## Identifying a crystal with the required bulk modulus from among crystals of space group Cm that contain phosphorus

We require a crystal, from 10 crystals of space group Cm that contain phosphorus, whose bulk modulus is 84.4 GPa (tolerance 2.0 GPa). Each candidate is calculated in turn with VASP 6.6.1 at the PBEsol level.

Earlier calculations give the following values of formation energy for the candidates.

```
candidate    formation energy (eV/atom)
Al4SbAs2P                         -0.35
Al6SbAs4P                         -0.38
Ga4SbAs2P                         -0.25
As2PN5                             0.32
In4SbAs2P                         -0.14
Ga5As3P2                          -0.35
NbAsP                             -0.68
Al6AsP5                           -0.55
In2CdSnAs3P                       -0.14
Al6Sb3As2P                        -0.24
```

Past results for crystals of space group Cm that contain phosphorus suggest that a higher formation energy mostly means a lower bulk modulus, and this is used to guide the search.

First candidate: Ga5As3P2, giving a bulk modulus of 75.3 GPa.

The value falls short of the target. We therefore moved to Al6SbAs4P, whose formation energy is lower at -0.38 eV/atom, and obtained 71.7 GPa.

Contrary to the rule of thumb, Al6SbAs4P took the value further from the target, which shows that more than the formation energy is involved. Next comes Al6AsP5, chosen for its lower formation energy of -0.55 eV/atom because the last result was too low, and it yields 84.4 GPa.

This crystal meets the requirement, and no further candidates need checking.